The task was to find, by calculation with EAM in LAMMPS, the biaxial strain in the (001) plane at which Co2Ag (I4/mmm) has a mean nearest-neighbour distance of 2.5391 Å within 0.0010 Å. I should say that runs are possible at -3.6, -2.4, -1.2 and 0 % and at nothing in between.

At -1.2 %, the first calculation gave 2.5455 Å. The value so far is too high. Since stretching a crystal usually moves its atoms apart, the next setting belongs on the side that corrects this, so I tried -2.4 %, which gives 2.5392 Å. That meets the target within the tolerance, so there was no need to go further. In all, the search used two runs.